The question is which pressure gives BiSbTe3 (R3m) a density of 7.847 g/cm³, to within 0.050 g/cm³, and it is answered by PBEsol calculations in VASP 6.6.1. Calculations are available only at 0, 2, 4, 6 and 8 GPa, so the answer has to be chosen from among these settings.

The search opens with a run at 8 GPa, which gives 8.642 g/cm³. As the value we have is too high, we use the fact that pressure raises the density to decide where to go next. This points to 6 GPa, for which the calculation gives 8.273 g/cm³. The linear estimate from the last two runs is about 3.7 GPa, so the next run is at the nearest available setting, 4 GPa. It gives 8.058 g/cm³. A straight line through the last two runs reaches the target at about 2.0 GPa. The nearest available setting is 2 GPa, which gives 7.829 g/cm³. Since this lies within the tolerance of the target value, we stop here, having made four runs in total.